Using LDA in GPAW 26.7.0, we calculate the band gap of 10 crystals of space group P2_1/c one after another until one reaches 2.25 eV within 0.10 eV. Before these calculations, the crystal structures are relaxed with PBE. Each candidate's mean atomic mass, known in advance, appears in the table below.

```
candidate	mean atomic mass (u)
Pt2SiGe	122.7
CdSb4	119.9
CoAuSe4	95.3
YTaO4	55.6
HfSnO4	60.2
TiSnO4	38.4
RuAs4	80.2
ZnGeN2	41.5
Li2SO4	15.7
Pb2O3	92.5
```

For crystals of space group P2_1/c, earlier results link a higher mean atomic mass to a smaller band gap in most cases, which directs the search. Starting with Li2SO4, we find a band gap of 5.85 eV. Since the result is too high, the next candidate has a higher mean atomic mass. For RuAs4 (80.2 u), we obtain 0.00 eV. The straight line through the last two results meets the target at a mean atomic mass of about 55.4 u, so YTaO4, with 55.6 u, comes next. It gives 2.60 eV. A linear estimate from the last two points suggests a mean atomic mass near 58.9 u. The closest remaining candidate is HfSnO4, at 60.2 u, giving 2.24 eV. This crystal is the one sought, and the search ends.